### Tuning the volume per atom of V5CN4 (R-3m) through the pressure

To find the pressure for which the volume per atom of V5CN4 (R-3m) equals 8.510 Å³ within 0.010 Å³, we run a series of PBEsol calculations in the unnamed code. Runs can be carried out at 0, 3, 6 and 9 GPa but not in between or beyond these settings.

Our first run is at 3 GPa and gives 8.438 Å³.

So far the value is too low. Since pressure lowers the volume per atom, the next run moves to the side that this points to, with 0 GPa, and gives 8.511 Å³. With the result inside the tolerance around the target of 8.510 Å³, the search is complete.